A search was made for the biaxial strain in the (001) plane that brought the volume per atom of GaP (zinc blende) to 19.469 Å³, within 0.030 Å³, using calculations with PBEsol+D3(BJ) in GPAW. Only the settings -3, -2, -1 and 0 % were accessible to the calculations.

A first calculation was carried out at 0 % and gave 20.123 Å³. The current value was too high, and because stretching a crystal usually gives it more volume, the search turned to the side this implied. At -1 % the result was 19.917 Å³. Drawing a straight line through the two most recent results gave an estimate of about -3.2 %. At -3 %, the nearest setting available, the value was 19.487 Å³. As this was within the tolerance, the search stopped at that point.